The question is which of 10 crystals that contain mercury has a density of 7.30 g/cm³, within 0.20 g/cm³. I calculated the density with PBEsol in VASP 6.6.1, one candidate at a time.

The table lists the mean atomic mass of each candidate, which was known beforehand:

| candidate | structure | mean atomic mass (u) |
|---|---|---|
| GaHg2BC2 | P-6m2 | 84.3 |
| CdHg3Se4 | P-43m | 128.8 |
| Zn3HgTe3S | Pmm2 | 101.4 |
| ZnCd9Hg2S12 | Cm | 77.6 |
| K2HgSnTe2S2 | Fmm2 | 89.6 |
| Mg2In2HgSi | Pm | 84.5 |
| Mg5HgTeSe4S | Cm | 66.5 |
| BaHg | CsCl type | 169.0 |
| ZnCd2HgTe4 | Cm | 125.1 |
| BaSrHgBi2 | Ima2 | 168.7 |

The earlier results for crystals that contain mercury point to a trend: a higher mean atomic mass mostly goes along with a higher density. That's what guides the choice here. I started with Zn3HgTe3S, which gives 6.20 g/cm³. Too low means going to a higher mean atomic mass. For CdHg3Se4 (mean atomic mass 128.8 u) the result is 7.42 g/cm³. It's within the tolerance, so this is the one. Total: two runs.